Runs with PBEsol in GPAW are used to find the biaxial strain in the (0001) plane at which MnBi (NiAs type) has a volume per atom of 22.23 Å³, to within 0.05 Å³. Calculations are available only at the following settings: -1.2, 0, +1.2 and +2.4 %.

The search begins at 0 %, which gives 21.63 Å³.

Because stretching a crystal usually gives it more volume, a value that is too low points the search towards +2.4 %, where the result is 22.26 Å³. This value is acceptable, being within the tolerance, and the search concludes with two runs in all.